**Determination of the share of Ca replaced by Cd at which CaF2 (fluorite) attains a target entropy at 298 K**

For CaF2 (fluorite), the share of Ca replaced by Cd giving an entropy at 298 K of 22.79 J/(K·mol of atoms), with a tolerance of 0.20 J/(K·mol of atoms), was searched for. The calculations were carried out at the PBEsol level using VASP. For this search, computations are limited to the settings 0, 25, 50, 75 and 100 %.

Initially, 50 % was used, and 25.45 J/(K·mol of atoms) was obtained. The first value lies above the target. To establish which way to proceed, a second run was carried out at 25 %. The result was 24.24 J/(K·mol of atoms). Although the change was in the right direction, it was insufficient. A run at 0 %, further on, yielded 22.92 J/(K·mol of atoms). The target of 22.79 J/(K·mol of atoms) is thus met within the tolerance, and the search is ended after three runs.